## Locating a chosen degree of spin polarisation near the Fermi level among crystals of space group P-3m1

Which of 10 crystals of space group P-3m1 reaches a degree of spin polarisation near the Fermi level of 59 %, within 3 %? We answer by computing candidates in turn with LDA in SIESTA. The geometries come from an earlier relaxation with PBEsol.

The following table gives the known mean atomic mass for all candidates.

```
candidate   mean atomic mass (u)
Ba2TiMnSe6                  85.1
Co2Ir                      103.4
NiPd                        82.6
Ti2CrN3                     31.6
NiIr                       125.5
TiNb2O6                     36.6
CrFeTe2                     90.8
MnPdTe2                    104.1
MnFe3Co2                    56.7
Mg2CuO3                     26.7
```

Previous results on crystals of space group P-3m1 indicate that the degree of spin polarisation near the Fermi level is mostly lower where the mean atomic mass is higher. The search relies on this trend. Our first candidate, NiIr, yields 3 %. The result is too low. We therefore pick a crystal with a lower mean atomic mass: NiPd, at 82.6 u. It gives 74 %. A linear estimate from the last two results suggests a mean atomic mass near 91.7 u. The closest remaining candidate is CrFeTe2, with 90.8 u. Its result is 58 %. This lies within the tolerance, so this crystal is the one looked for.